Among 8 crystals of space group P3_121, the crystal with a static permittivity of 3.6, within 0.2, was searched for by calculating candidates individually with PBEsol in VASP 6.6.1.

For reference, the previously calculated band gap of each candidate is given in the table.

| candidate | band gap (eV) |
|---|---|
| B2O3 | 6.337 |
| GeO2 | 3.367 |
| Ga2O3 | 1.681 |
| SiO2 | 5.696 |
| TiO2 | 3.391 |
| CO2 | 6.077 |
| ZnF2 | 3.744 |
| BeF2 | 8.375 |

Earlier data for crystals of space group P3_121 suggest that the band gap and the static permittivity vary in opposite directions: where the band gap is larger, the static permittivity is mostly lower. The choice of candidates followed this pattern.

SiO2 was calculated first, with a static permittivity of 4.6.

Since the value was too high, B2O3 was calculated next, its band gap of 6.337 eV being larger. The result was 5.6.

Against expectation, B2O3 took the value further from the target. The band gap therefore does not determine the outcome on its own, and the search proceeded. To lower the value, a candidate with a larger band gap was selected. BeF2, with 8.375 eV, gave 3.5.

This crystal thus satisfies the target of 3.6 and concludes the search.